The aim is to find, among 11 single layers, one with an ionisation energy of 6.33 eV, within 0.10 eV. Candidates are calculated one after the other with PBEsol+D3(BJ) in GPAW. Structural relaxation was done in advance, with PBE+D3(BJ).

The table lists the band gap of every candidate, taken from earlier calculations.

```
candidate	band gap (eV)
MgGeBr6	1.49
ZnCdCl4	4.14
MgZnBr4	3.45
GaCuBr4	0.30
CaCdCl4	4.02
Bi2Sb4Te6Se3	0.79
GaTeCl	2.39
InCuTe2	0.87
Ga3Te2Se	1.50
ZnCd2Cl6	3.94
SbPO4	4.28
```

For single layers, earlier results link a larger band gap to a higher ionisation energy in most cases. Candidates are chosen with this in mind. For Bi2Sb4Te6Se3, the first candidate, the ionisation energy is 4.98 eV. The result falls short of the target. Next comes GaTeCl, whose band gap is larger at 2.39 eV. Result: 6.33 eV. This crystal is the one sought, and the search stops after two runs.